The minimum direct gap of MgTe (wurtzite) is to be brought to 2.392 eV, within 0.020 eV, by choosing the thickness of a film with (10-10) faces. The calculations use Quantum ESPRESSO 7.5 with WC. The geometries come from an earlier relaxation with PBE. Calculations can be done at 4, 8, 12 and 16 Å and at no other setting.

A first calculation at 16 Å yields 2.337 eV. A value that is too low at the outermost setting leaves a single direction open. The search therefore continues with 12 Å and obtains 2.381 eV. The run at 12 Å gives 2.381 eV, which meets the target. The search took two runs.